Calculations with rSCAN in GPAW were run on one candidate at a time to find which of 11 crystals of space group I-4m2 had a band gap of 1.237 eV, within 0.070 eV. Structural relaxation had been done earlier with PBE, and those structures were used as input.

The candidates and their known mean atomic mass were as follows.

```json
[
  {"candidate": "Si2Ge3Pb", "mean atomic mass (u)": 80.2},
  {"candidate": "BeHg2Te2Se", "mean atomic mass (u)": 124.1},
  {"candidate": "ZnHg2Te2Se", "mean atomic mass (u)": 133.5},
  {"candidate": "GaIn2As2P", "mean atomic mass (u)": 80.0},
  {"candidate": "CsGa3", "mean atomic mass (u)": 85.5},
  {"candidate": "Ga2InAs3", "mean atomic mass (u)": 79.8},
  {"candidate": "HfTiSi2O8", "mean atomic mass (u)": 34.2},
  {"candidate": "MgCd2Te3", "mean atomic mass (u)": 105.3},
  {"candidate": "GaIn2P3", "mean atomic mass (u)": 65.4},
  {"candidate": "MgCd2Se3", "mean atomic mass (u)": 81.0},
  {"candidate": "Al2GaAs2P", "mean atomic mass (u)": 50.8}
]
```

For crystals of space group I-4m2, earlier results indicated that band gap mostly fell as mean atomic mass rose, with a higher mean atomic mass giving a smaller band gap. Candidates were chosen accordingly.

1. For the first candidate, GaIn2As2P, the calculated band gap was 0.254 eV.
2. The result was below the target, so the next candidate had a lower mean atomic mass. This was HfTiSi2O8 (34.2 u), which gave 2.841 eV.
3. A straight line through the last two results put the target at a mean atomic mass of about 62.6 u. Of the remaining candidates, GaIn2P3 came nearest, with 65.4 u, and it gave 1.025 eV.
4. A straight line through the last two results gave about 61.8 u for the mean atomic mass at the target. The candidate left closest to this was Al2GaAs2P, at 50.8 u, and it gave 1.720 eV.

The search ended without a match. Based on the results so far and the rule that guided the search, the wanted crystal was expected to have a mean atomic mass between 50.8 u and 65.4 u, but none of the untried candidates fell in that range. The closest result was that of GaIn2P3, at 1.025 eV.